The search described here concerns the share of Hg replaced by Ag at which the Young's modulus of ScZrHg6 (P-6m2) attains 71.5 GPa, allowing a deviation of 3.0 GPa. It relies on calculations with MACE-MPA-0, run in MACE. Only the settings 16.7, 50, 83.3 and 100 % are accessible to calculation.

The search begins at 100 %, where the result is 84.0 GPa. The search began at the edge of the range of settings, where the computed value proved too high. All remaining candidates lie on a single side, and among them 83.3 % is examined next, with a result of 78.9 GPa. The last two runs, joined by a straight line, indicate the target at roughly 59 %. The closest setting that can be used is 50 %, where the result is 64.5 GPa. Although the results for the adjacent settings 50 % and 83.3 % enclose the target of 71.5 GPa, both lie outside the tolerance. Of the two, 50 % gives the closer value, 64.5 GPa. On a linear interpolation the target would be reached at about 66 %.